For TiWO4 (Cmmm) we ask which strain along [010] under uniaxial stress gives a density of 7.601 g/cm³ within 0.006 g/cm³. The answer comes from a series of PBEsol calculations carried out in VASP 6.6.1. The available settings are 0, +0.8, +1.6 and +2.4 %, and no others can be used for a run.

We begin with +2.4 %, which gives 7.484 g/cm³. The current value is too low, and since stretching a crystal usually lowers its density, we choose +1.6 % for the next run. It yields 7.525 g/cm³. Fitting a straight line through the last two results gives about +0.12 %. The next run is at 0 %, as close as we can get, and it gives 7.602 g/cm³. With this, we are within the tolerance of the target, and no further runs are needed.

The following table summarises the runs discussed so far, from first to last.

<table>
<tr><th>strain (%)</th><th>density (g/cm³)</th></tr>
<tr><td>2.4</td><td>7.484</td></tr>
<tr><td>1.6</td><td>7.525</td></tr>
<tr><td>0</td><td>7.602</td></tr>
</table>